Target: an ionisation energy of 9.360 eV, give or take 0.200 eV. Candidates: 13 films with (110) faces. Method: HSE06@PBE in GPAW, one crystal per run. All structures were first relaxed with PBE. The calculations here then started from them. For every candidate, the band gap is available from earlier calculations. They are listed below.

```
candidate       crystal structure                     film  band gap (eV)
BaTe(110)               rock salt                    7.5 Å            1.6
SiO2(110)                  rutile                   15.0 Å            5.8
NaCl(110)               rock salt                   12.1 Å            5.6
BaSe(110)               rock salt                    4.7 Å            3.2
InAs(110)                       –  11 Å, As at the surface            1.0
CsTlBrCl(110)                P4mm                   10.3 Å            4.0
SnO2(110)                   I-42d                   10.3 Å            3.1
ZnTe(110)             zinc blende                   13.1 Å            2.3
Li2O(110)            antifluorite                   13.1 Å            4.9
LiZnP(110)                      –  14 Å, Li at the surface            1.9
ZrSiO4(110)                 F-43m                    8.8 Å            2.8
Hg3TeSe2(110)                   –   7 Å, Se at the surface            1.0
Al2Ga2PN3(110)               Fmm2                    4.8 Å            1.8
```

Earlier results on films with (110) faces link the two properties. Where the band gap is larger, the ionisation energy is mostly higher as well, and this guides which candidate to try. The first run, for LiZnP(110), gives 4.655 eV. Since that is too low, we pick a crystal with a larger band gap, namely SiO2(110) at 5.8 eV. It gives 9.289 eV. So SiO2(110) is the answer, with 9.289 eV. We needed two runs.